Finding the strain along [001] under uniaxial stress that gives InAg9AuSn (P4mm) a chosen uniaxial stress

Let's find the strain along [001] under uniaxial stress at which the uniaxial stress of InAg9AuSn (P4mm) hits -0.7 GPa, within 0.1 GPa. We use VASP with r2SCAN for each run. Keep in mind that runs are possible only at -2, -1, +1 and +2 %, and at no other setting.

At +1 %, our first calculation comes out at 0.6 GPa. The result is too high. It helps to recall that more stretching needs more tensile stress. Following that, we try -1 %, which gives -0.7 GPa. Close enough, so no further runs are needed.